The task was to find the share of Ni replaced by Cu at which the lattice parameter a of Mn2Ni5Pt (P4/mmm) reached 3.602 Å, within 0.002 Å. This was determined with PBEsol calculations in VASP 6.6.1. The available runs covered 0, 5, 10 and 20 %, and nothing in between or beyond.

Run one was done at 20 % and gave 3.632 Å. The initial setting was at one end of the range, and the result was too high. All remaining candidates lay on one side of it. The next run used 5 % and gave 3.601 Å.

This was within the tolerance, and the search ended after two runs. For reference, interpolating between the runs gave about 5.48 % for exactly 3.602 Å.